The minimum direct gap across crystals of space group R3c and how to hit a target

Which of 8 crystals of space group R3c has a minimum direct gap of 4.4 eV, within 0.1 eV? We calculate the minimum direct gap for one candidate at a time with r2SCAN+D3(BJ) in the unnamed code. For reference, the following table lists the volume per atom of each candidate, taken from earlier calculations.

| candidate | volume per atom (Å³) |
|---|---|
| SrTiO3 | 11.8 |
| CdTiO3 | 11.2 |
| MgTiO3 | 10.1 |
| CaTiO3 | 11.2 |
| LiTaO3 | 10.4 |
| InBiO3 | 14.3 |
| GaInS3 | 19.9 |
| ScAlO3 | 9.7 |

For crystals of space group R3c, a larger volume per atom has mostly gone along with a smaller minimum direct gap in earlier results. That trend guides which candidate to try.

1. Our first calculation, for GaInS3, yields 1.1 eV.
2. The value falls short, so we move to CdTiO3, with a smaller volume per atom of 11.2 Å³, and obtain 3.1 eV.
3. The last result is too low, which points to a crystal with a smaller volume per atom. For ScAlO3, with 9.7 Å³, we get 5.4 eV.
4. From a linear estimate based on the last two results, the target lies at a volume per atom of about 10.4 Å³. Among those left, LiTaO3 is nearest (10.4 Å³) and gives 4.4 eV.

It therefore matches the target of 4.4 eV, and the search is complete.